Calculations with PBE in GPAW 26.7.0 are used to identify which of 12 crystals that contain titanium reaches a formation energy of −1.0271 eV/atom, within 0.1000 eV/atom. The candidates are treated one at a time.

Previous calculations have established the mean nearest-neighbour distance of all the candidates, which are summarised in the table below.

```
candidate     structure  mean nearest-neighbour distance (Å)
KLaHfTiO6         F-43m                                2.154
TiTaW2           P4/mmm                                2.784
TiSiSnC            P3m1                                2.227
TiNbAl2            Pmmm                                2.820
TiAl2Mo          I4/mmm                                2.748
SrTiRuPbO6         P4mm                                2.116
Rb2TiAgF6         Fm-3m                                2.271
NaLi2TiCuSe4      P-42m                                2.514
TiSiN2O              Cc                                1.726
TiVSi4           P2_1/m                                2.486
SrTi2SnSe6       P4/mmm                                2.705
BaSrTi2Te6        P-6m2                                2.983
```

Previous results for crystals that contain titanium reveal that the mean nearest-neighbour distance and the formation energy tend to rise together, those with a larger mean nearest-neighbour distance mostly having a higher formation energy. This helps to narrow the search.

The search starts with SrTi2SnSe6, which gives −0.8864 eV/atom.

With the value above the target, NaLi2TiCuSe4 is chosen for its smaller mean nearest-neighbour distance of 2.514 Å. Its result is −1.0453 eV/atom.

That matches the target of −1.0271 eV/atom, so this crystal is the one being looked for.